**Crystals of space group P3m1 screened by bulk modulus**

We seek, among 8 crystals of space group P3m1, one whose bulk modulus is 141.32 GPa within 10.00 GPa, calculating the bulk modulus of one candidate at a time with SevenNet-0 in SevenNet.

Mean nearest-neighbour distance of the candidates, from earlier calculations:

```
candidate  mean nearest-neighbour distance (Å)
Cd2AsBr                                   2.67
YBiO3                                     2.33
Al2PN                                     2.01
ZrHfTaN3                                  2.24
Cd2TeS                                    2.65
TaVCN                                     2.14
NbSi7C8                                   1.90
ZrWN                                      2.22
```

In earlier results for crystals of space group P3m1, the bulk modulus is mostly lower where the mean nearest-neighbour distance is larger. This is used to select among the candidates.

1. For ZrHfTaN3, the first candidate, the bulk modulus is 302.62 GPa.
2. Above the target, so the choice moves to a larger mean nearest-neighbour distance. Cd2TeS (2.65 Å) gives 38.67 GPa.
3. Too low, so a crystal with a smaller mean nearest-neighbour distance is next: YBiO3, with mean nearest-neighbour distance 2.33 Å. It gives 108.77 GPa.

The search stops here with no crystal found for the target of 141.32 GPa. By the rule of the search and the results so far, the mean nearest-neighbour distance must lie between 2.24 Å and 2.33 Å, but every untried candidate lies outside this range. The closest result was that of YBiO3, 108.77 GPa. Total: three runs.